The aim is the share of Mn replaced by Ni at which the lattice parameter a of MnZn (CsCl type) comes to 2.931 Å, within 0.001 Å. The runs use PBEsol in VASP. Calculations are available only at 0, 6.25, 12.5 and 25 %.

The search starts at 25 %, which gives 2.919 Å. The opening run, at an extreme setting, gave too low a value. That leaves settings on a single side. Next is 6.25 %, with a result of 2.933 Å. Since the target falls between the values at 6.25 % and 25 %, the run at 12.5 %, between them, comes next and gives 2.927 Å. The search ends without a match. The neighbouring settings 6.25 % and 12.5 % give results on either side of 2.931 Å, both outside the tolerance. 6.25 % comes closest, with 2.933 Å. Linear interpolation puts the target at about 8.3 %.